## PtTe2 (CdI2 type): setting the basal-plane product of resistivity and mean free path by pressure

We look for the pressure that brings the basal-plane product of resistivity and mean free path of PtTe2 (CdI2 type) to 13.728 ×10⁻¹⁶ Ω m² (tolerance 0.040 ×10⁻¹⁶ Ω m²), calculating with PBE+D3(BJ) in VASP 6.6.1. Runs are only possible at the settings 0, 1.5, 3 and 4.5 GPa.

Starting at 0 GPa, the result is 14.893 ×10⁻¹⁶ Ω m². 3 GPa is tried next and gives 13.703 ×10⁻¹⁶ Ω m². It was the only direction left, because the first run used an extreme setting and its value was too high. This is within the tolerance, so the search ends.